Calculations with MACE-MPA-0 in MACE 0.3.16, made for one candidate at a time, are used to identify which of 11 crystals of four elements has a maximum zone-centre phonon frequency without LO shift of 404 cm⁻¹, within 20 cm⁻¹.

Values of the mean nearest-neighbour distance, taken from earlier calculations, are shown for every candidate in the table.

| candidate | mean nearest-neighbour distance (Å) |
|---|---|
| Pt2Pb3SeS4 (Cm) | 2.67 |
| ZnCd2HgS4 (Pm) | 2.47 |
| ZnSnAsP (R3m) | 2.49 |
| HfGe2SnO8 (P-4m2) | 1.94 |
| Li4Ru3MoP4 (Amm2) | 2.42 |
| BaSr2Ta3O9 (P4/mmm) | 2.20 |
| HfSiGe2O8 (C2) | 1.72 |
| La2TiAlS6 (P4/mmm) | 2.53 |
| ZrHfSe2O2 (Pmm2) | 2.25 |
| In2CdSnO6 (P-6m2) | 2.10 |
| HfTiNb2O8 (I-42m) | 1.97 |

Guided by earlier results for crystals of four elements, in which a larger mean nearest-neighbour distance mostly came with a lower maximum zone-centre phonon frequency without LO shift, the search picks its candidates accordingly. As a starting point, ZnSnAsP is calculated, giving a maximum zone-centre phonon frequency without LO shift of 315 cm⁻¹. Too low a result leads to ZnCd2HgS4, a candidate with a smaller mean nearest-neighbour distance (2.47 Å). The calculation gives 285 cm⁻¹. The result for ZnCd2HgS4 moved away from the target, against the rule of thumb, so the mean nearest-neighbour distance is not all that determines the outcome. The search continues. A smaller mean nearest-neighbour distance is needed after this low result, and ZrHfSe2O2, at 2.25 Å, is calculated next, giving 404 cm⁻¹. In total three runs were needed to find the crystal that was looked for.